At what biaxial strain in the (0001) plane does MgCdSeS (P3m1) reach a minimum direct gap of 1.750 eV, to within 0.007 eV? To find out, we run revTPSS calculations in VASP at several settings. Only the following settings are available for runs: -0.75, 0, +0.75 and +1.5 %.

The first run, at -0.75 %, gives 1.886 eV. With the first run at the end of the range already too high, every remaining candidate lies on one side. The workflow picks 0 % and obtains 1.876 eV.

The direction is right and the step was too short. Going on to +1.5 %, we get 1.752 eV. Since the value is within the tolerance, the workflow stops at this point.

Here is the full list of runs described above, from first to last.

| strain (%) | minimum direct gap (eV) |
|---|---|
| -0.75 | 1.886 |
| 0 | 1.876 |
| 1.5 | 1.752 |